For Ca7La (P-6m2), I need the biaxial strain in the (0001) plane that brings the density of states near the Fermi level to 1.411 states/eV per atom, within 0.004 states/eV per atom. The runs use r2SCAN in GPAW. Runs are possible at -3, -2, -1 and 0 % only.

First run, at 0 %: 1.433 states/eV per atom.

Since the first run sat at an extreme setting and gave too high a value, only one direction is left to search. The next run used -1 %. It gave 1.410 states/eV per atom.

That is within the tolerance, so I stop here.

Interpolating between runs, I expect exactly 1.411 states/eV per atom at about -0.96 %.